The task is to find the share of W replaced by Ta at which TiW7 (Cmmm) has a lattice parameter c of 17.938 Å, within 0.009 Å. The calculations are carried out with r2SCAN in the unnamed code. The runs are restricted to 0, 3.57, 7.14 and 14.29 %, and no other settings can be used.

We start at 0 %, which gives 17.908 Å.

At the extreme setting the value is too low. With no setting further out to try, the search has to continue on the opposite side, and 3.57 % is the next candidate. Its result is 17.914 Å.

A linear estimate from the last two runs puts the target at about 17.8 %. The nearest setting we can use is 14.29 %, giving 18.010 Å.

A straight line through the last two runs reaches the target at about 6.2 %. The nearest available setting is 7.14 %, which gives 17.958 Å.

Between 3.57 % and 7.14 % the result passes through 17.938 Å, but neither setting gives a value within the tolerance. The nearer one is 7.14 %, with 17.958 Å. On a straight line between the two results, the target would sit at approximately 5.5 %.